This search looks for the biaxial strain in the (100) plane at which the volume per atom of LiH2ClO (Cmcm) hits 11.330 Å³ to within 0.020 Å³, using PET-OMat-S as implemented in UPET. Calculations can be done at -0.75, 0, +0.75 and +1.5 %, and at no other setting.

We start at 0 % and get 11.279 Å³. The value so far is too low. Since stretching a crystal usually gives it more volume, the next setting to try is +1.5 %, which gives 11.489 Å³.

One run at 0 % and one at +1.5 % enclose the target, so we try +0.75 % between them. The result is 11.376 Å³. The search ends without a match. The target of 11.330 Å³ lies between the results for 0 % and +0.75 %, which are neighbouring settings, but neither result is within the tolerance. The closer one is +0.75 %, with 11.376 Å³. A straight line between the two results reaches the target at about +0.39 %.